We wanted to find the pressure at which ZnO (P4_2/mnm) had a density of 5.20 g/cm³, give or take 0.01 g/cm³. For that we ran SevenNet-l3i5 in SevenNet. Only the settings 0, 1.5, 3, 4.5 and 6 GPa are admissible for the calculations.

We opened with a run at 4.5 GPa. It returned 5.39 g/cm³. Since pressure raises the density, and our value was too high, we went to 1.5 GPa next. It came out at 5.26 g/cm³. A straight line through the last two runs reached the target at about 0.1 GPa. The nearest setting available was 0 GPa, and it gave 5.20 g/cm³. That was within the tolerance, so we stopped there.